# Finding a crystal with a chosen maximum atomic spin moment among crystals of space group I-42m

Which of 11 crystals of space group I-42m has a maximum atomic spin moment of 1.824 μB, within 0.100 μB? The maximum atomic spin moment is calculated with PBEsol in Quantum ESPRESSO 7.5, one candidate at a time.

From earlier calculations, the candidates have the following values of mean nearest-neighbour distance.

```
candidate      mean nearest-neighbour distance (Å)
TiCoCu2Se4                                  2.3569
Fe2Co6Ni6PdPt                               2.4653
SrRu2PbO6                                   2.0899
Cu2HgSnO4                                   2.0563
CoCu2SiS4                                   2.1936
MnFeCo6Ni6Pt2                               2.4770
BaRu2PbO6                                   2.1186
La4FeCo3Si4                                 2.5368
HfCoCu2Se4                                  2.3822
Hf2TiNbO8                                   1.9747
CoCu2SnSe4                                  2.3695
```

Earlier results for crystals of space group I-42m show that those with a larger mean nearest-neighbour distance mostly have a larger maximum atomic spin moment. This guides the choice of candidates. The search begins with HfCoCu2Se4. Its maximum atomic spin moment is calculated as 1.989 μB. Since the result is too high, TiCoCu2Se4 is chosen next for its smaller mean nearest-neighbour distance of 2.3569 Å. The result is 1.941 μB. The value lies above the target. The next candidate has a smaller mean nearest-neighbour distance: CoCu2SiS4, at 2.1936 Å, which gives 1.876 μB. This crystal is the one sought, and the search ends here.